The mean nearest-neighbour distance of Hf5Al2C3 (R-3m) is to be brought to 2.3717 Å, within 0.0010 Å, by choosing the strain along [11-20] under uniaxial stress. Each run is a PET-OMAD-S calculation in UPET 0.3.1. We may carry out runs at -3.6, -2.4, -1.2 and 0 % and at no intermediate or additional settings.

We start at 0 % and obtain 2.3928 Å. The value so far is too high. Since stretching a crystal usually moves its atoms apart, the next setting to try is -1.2 %, which gives 2.3854 Å. Linearly, the target would lie at about -3.4 %. The closest setting available is -3.6 %. It gives 2.3715 Å. That lies within the tolerance, and the search is complete after three runs.